**Biaxial strain in the (001) plane needed for a target density in CeO2 (fluorite)**

At which biaxial strain in the (001) plane does the density of CeO2 (fluorite) reach 7.196 g/cm³, within 0.020 g/cm³? Calculations with SevenNet-0 in SevenNet 0.13.0 answer this. The data set covers -2, -1, 0, +1 and +2 % and no other settings.

The search begins at 0 %, with a result of 7.004 g/cm³. Because stretching a crystal usually lowers its density, a value that is too low calls for a move to -1 %. The run with -1 % gives 7.095 g/cm³.

A straight line through the last two runs reaches the target at about -2.1 %. The nearest available setting is -2 %. It gives 7.188 g/cm³. That is within the tolerance. In total the search took three runs.